The target was a volume per atom of 29.58 Å³, within 0.01 Å³, for SiGe4Pb3 (P3m1), to be reached by choosing the strain along [1-100] under uniaxial stress. The calculations were done with MACE-MPA-0 in MACE 0.3.16. No runs were possible at settings other than -0.75, 0, +0.75 and +1.5 %.

The first calculation was done at 0 % and gave 29.49 Å³. The last value was too low. The next setting, +0.75 %, was taken from the side indicated by the fact that stretching a crystal usually gives it more volume, and the run gave 29.58 Å³. The result matched the target of 29.58 Å³ within the tolerance, and no further runs were made.